It is to be found which of 10 films with (010) faces reaches an ionisation energy of 6.31 eV to within 0.05 eV. For this, PBEsol calculations in VASP are run on one candidate at a time.

The mean nearest-neighbour distance of each candidate, as known from earlier calculations, is listed in the following table.

\begin{tabular}{lrrr}
\hline
candidate & crystal structure & film & mean nearest-neighbour distance (Å) \\
\hline
GaInTeS2(010) & Imm2 & 15.0 Å & 2.4045 \\
GaIn3P4(010) & Cm & 8.1 Å & 2.4295 \\
Ag2SO4(010) & Fddd & 5.7 Å & 1.7141 \\
GeSnSb2Te5(010) & Cm & 6.1 Å & 2.7775 \\
Sb4Te3S3(010) & Cm & 8.2 Å & 2.5724 \\
GaIn2Sb3(010) & Imm2 & 13.5 Å & 2.7162 \\
MgCd2HgSe4(010) & Cm & 8.6 Å & 2.5691 \\
Al3AsP2(010) & Imm2 & 11.8 Å & 2.3612 \\
Zn2SiO4(010) & Pbam & 14.1 Å & 1.8397 \\
PdPtSe4(010) & P2\_1/c & 8.9 Å & 2.3834 \\
\hline
\end{tabular}

Among films with (010) faces, a larger mean nearest-neighbour distance has mostly been found together with a lower ionisation energy in earlier results. The choice of the next candidate is guided by this.

A first calculation was made for Al3AsP2(010), giving 5.50 eV. To bring the result up, a candidate with a smaller mean nearest-neighbour distance is needed. The next calculation is for Zn2SiO4(010), with a mean nearest-neighbour distance of 1.8397 Å, and gives 5.68 eV. The value is too low. The search moves to a smaller mean nearest-neighbour distance. For Ag2SO4(010), with 1.7141 Å, the result is 6.31 eV. This crystal is therefore taken to be the one sought, and the search is concluded after three runs.